The question here is at which biaxial strain in the (001) plane the band gap of TiSiO4 (I-4) comes within 0.002 eV of 4.316 eV. I answered it with PBEsol+U calculations in Quantum ESPRESSO. All calculations start from structures that I relaxed earlier with PBEsol. Calculations are possible at -1, 0, +1 and +2 % only, and at no other setting.

A first calculation at +1 % gives 4.242 eV. That is too low, and one run does not show which way to go, so I made a second run at −1 %. It gives 4.321 eV. With the target between the values at −1 % and +1 %, I chose 0 % for the next run. It gives 4.316 eV. That result lies close enough to the target of 4.316 eV, and the search stops after three runs.

For reference, I give every run in the table below, in the order of calculation.

```
strain (%)  band gap (eV)
1                   4.242
−1                  4.321
0                   4.316
```